### Screening of crystals that contain oxygen for a target band gap

The objective was a band gap of 7.35 eV, within 0.20 eV, from one of 12 crystals that contain oxygen. Candidates were calculated one after another in the unnamed code with HSE06+D4. Structural relaxation had been done separately, with PBEsol.

The mean atomic mass was known for each candidate in advance:

| candidate | structure | mean atomic mass (u) |
|---|---|---|
| Na3LiCu4O4 | Imm2 | 32.84 |
| LiCuO | I4/mmm | 28.83 |
| Al2SiO5 | C2/c | 20.26 |
| NaCuO | I4/mmm | 34.18 |
| CaZn3O4 | R3m | 37.53 |
| Al2SiO5 | Cmcm | 20.26 |
| Al2SiO5 | P-1 | 20.26 |
| InAgO2 | R-3m | 63.67 |
| NaLi3Cu4O4 | Imm2 | 30.17 |
| SiO2 | P4_12_12 | 20.03 |
| GaInO3 | Cm | 46.51 |
| NaLiCu2O2 | Immm | 31.50 |

Among crystals that contain oxygen, earlier data showed mean atomic mass and band gap mostly moving in opposite directions: a higher mean atomic mass usually meant a smaller band gap. Candidates were picked accordingly.

Run one was done for GaInO3 and gave 3.08 eV.

To bring the value up, a lower mean atomic mass was needed. LiCuO, at 28.83 u, was calculated and returned 2.23 eV.

Against expectation from the mean atomic mass, the result for LiCuO moved away from the target. The search was continued. Since the value fell short of the target, SiO2 was chosen for its lower mean atomic mass of 20.03 u. The result was 7.37 eV.

The requirement was met, and no further crystals were examined.